The aim was to find the pressure at which the minimum direct gap of ZnCd4HgS6 (Cm) reached 0.82 eV, within 0.01 eV. This was answered with PBE calculations in Quantum ESPRESSO 7.5. No runs were possible between or beyond the listed settings, which were 0, 1, 2, 3 and 4 GPa.

The run at 0 GPa came first and gave 0.76 eV. With the first run already at the end of the available settings and its result too low, only one side was left to search. The run at 1 GPa followed and gave 0.79 eV. A straight line through the last two runs reached the target at about 2.0 GPa. The nearest setting available, 2 GPa, gave 0.82 eV. With this the target was reached within the tolerance. The search took three runs in total.